**Adjusting strain along [1-100] under uniaxial stress to reach a target transverse strain in Sb3AsSe3 (R3m)**

To find the strain along [1-100] under uniaxial stress that gives Sb3AsSe3 (R3m) a transverse strain of 0.250 % (within 0.050 %), we ran a series of PBE+D3(BJ) calculations in VASP 6.6.1. For this question, the choice is limited to -2.4, -1.2, +1.2 and +2.4 %, since those are the only settings at which runs are possible.

At -2.4 %, the result is 0.525 %. At this point the result is too high. It is known that a crystal that is stretched in one direction usually shrinks across it. Following that, the next run uses +1.2 %, and the value there is -0.225 %. A straight line through the last two runs reaches the target at about -1.1 %. The nearest available setting is -1.2 %, which gives 0.249 %. This is acceptably close to the target of 0.250 %, so the search is complete.